# Finding the share of Pd replaced by Cd that gives MgPd3 (I4/mmm) the lattice parameter a I want

To find the share of Pd replaced by Cd at which MgPd3 (I4/mmm) has a lattice parameter a of 4.135 Å (within 0.010 Å), I ran a series of PET-OMat-S calculations with UPET. Keep in mind that the available settings are limited to 0, 4.17, 8.33 and 16.67 %.

The search begins at 16.67 %, which gives 4.254 Å.

The first run used the setting at the very end of the range, and its result was too high, so the search continued with the settings on the only side left, beginning with 8.33 %. It gave 4.133 Å.

The result is within the tolerance, which ends the search after two runs.

For exactly 4.135 Å, the interpolation between runs points to roughly 8.47 %.